Search over biaxial strain in the (001) plane for a given volume per atom of ZnO (zinc blende)

Aim: find the biaxial strain in the (001) plane at which the volume per atom of ZnO (zinc blende) reaches 11.857 Å³, within 0.010 Å³. Calculations with Tersoff in LAMMPS answer this. Runs are possible only at -2, -1, 0, +1 and +2 %.

Start at 0 %. The run gives 11.792 Å³. Result so far: too low. From physics, stretching a crystal usually gives it more volume. The search therefore continues with +2 %, which gives 11.893 Å³. The last two runs define a straight line. It meets the target near +1.3 %. The closest setting is +1 %, which gives 11.860 Å³. This lies within the tolerance. The search is complete after three runs.